## Required pressure for a given volume per atom of Sn3SeS5 (P3m1)

Goal: find the pressure that brings the volume per atom of Sn3SeS5 (P3m1) to 23.00 Å³ within 0.05 Å³, using PET-MAD-S 1.6+D3(BJ) calculations in UPET 0.3.1. My runs are limited to 0, 0.5, 1 and 1.5 GPa.

A first calculation at 0 GPa yields 23.38 Å³.

It is known that pressure lowers the volume per atom. The value I have is too high, so I stepped to 0.5 GPa on the appropriate side and obtained 23.03 Å³. That meets the target within tolerance. I ended the search after two runs.